Looking for a band gap of 0.990 eV within 0.100 eV among 16 crystals that contain indium, calculating one candidate at a time with B3LYP in VASP 6.6.1. The structures used here were relaxed with PBEsol first.

For guidance, the mean atomic mass of each candidate, already known:

| candidate | structure | mean atomic mass (u) |
|---|---|---|
| Sr3InN3 | P6_3/m | 59.96 |
| LiInTe2 | P3m1 | 94.24 |
| AlGaIn2Sb4 | R3m | 101.67 |
| Al4InSb5 | Cm | 83.15 |
| Sc4AlInN6 | Cm | 33.81 |
| AlGaInN3 | P3m1 | 42.26 |
| Sc2AlInN4 | Cm | 35.97 |
| In10SbAs6P3 | P1 | 90.62 |
| YSc2InN4 | P2/m | 43.71 |
| Al2GaInO6 | R3 | 33.45 |
| InHO2 | Pmn2_1 | 36.96 |
| InCuO2 | R-3m | 52.59 |
| In2Ag2Te3Se | C2 | 113.39 |
| ScGaIn2Sb4 | P3m1 | 103.92 |
| ScGa2InN4 | P-42m | 44.41 |
| Al2In2SbAsP2 | Pm | 67.78 |

In earlier results for crystals that contain indium, those with a higher mean atomic mass mostly showed a smaller band gap. So we lean on the mean atomic mass when choosing.

Run 1 is Sr3InN3, and the band gap comes out as 1.730 eV. The last result is above the target, so the search moves to a higher mean atomic mass. Al4InSb5, with 83.15 u, gives 1.931 eV. That went the wrong way for Al4InSb5. Mean atomic mass clearly isn't the whole story, but the search goes on. Since the value exceeds the target, the next candidate is ScGaIn2Sb4, whose mean atomic mass is higher at 103.92 u. Its result is 0.839 eV. A straight line through the last two results puts the target at a mean atomic mass of about 101.05 u. Of those left, AlGaIn2Sb4 (101.67 u) is closest, and it gives 0.587 eV. The result for AlGaIn2Sb4 goes against the guide, so there is more at play than mean atomic mass. We keep going. To bring the result up, a crystal with a lower mean atomic mass is needed, and In10SbAs6P3, with a mean atomic mass of 90.62 u, gives 1.035 eV. This is the crystal we were looking for, found after five runs.